The aim was to find which of 9 crystals that contain zinc had an elastic constant C13 of 106.35 GPa, within 5.00 GPa. The elastic constant C13 was calculated for one candidate at a time with SevenNet-l3i5 in SevenNet 0.13.0. Each candidate's volume per atom, known from previous calculations, is shown in the table below.

<table>
<tr><th>candidate</th><th>structure</th><th>volume per atom (Å³)</th></tr>
<tr><td>ZnHgAsBr</td><td>P3m1</td><td>28.9</td></tr>
<tr><td>Ta2ZnO6</td><td>P4_2/mnm</td><td>11.9</td></tr>
<tr><td>Mg2ZnCuO4</td><td>P4mm</td><td>9.7</td></tr>
<tr><td>Mg4ZnO5</td><td>R-3m</td><td>9.8</td></tr>
<tr><td>Rb2ZnPtCl6</td><td>P-3m1</td><td>26.9</td></tr>
<tr><td>ZnCuO2</td><td>P-4m2</td><td>12.1</td></tr>
<tr><td>Zn5Te4Se</td><td>I-4m2</td><td>28.3</td></tr>
<tr><td>ZnCdCuO3</td><td>P3m1</td><td>13.6</td></tr>
<tr><td>Zn2SeS</td><td>P-4m2</td><td>21.9</td></tr>
</table>

The choice was guided by earlier results for crystals that contain zinc, in which a larger volume per atom mostly went with a lower elastic constant C13.

For Ta2ZnO6, the first candidate, the elastic constant C13 came out as 137.99 GPa. The value was above the target. A larger volume per atom was needed, and ZnCdCuO3, at 13.6 Å³, gave 94.22 GPa. By a straight line through the last two points, the target lay at a volume per atom of about 13.1 Å³. Among the remaining candidates ZnCuO2 was nearest (12.1 Å³) and gave 121.52 GPa. No untried candidate was found with a volume per atom between 12.1 Å³ and 13.6 Å³, the range in which the results and the search rule placed the wanted crystal. The nearest value recorded was 94.22 GPa, for ZnCdCuO3. The search was closed at that point.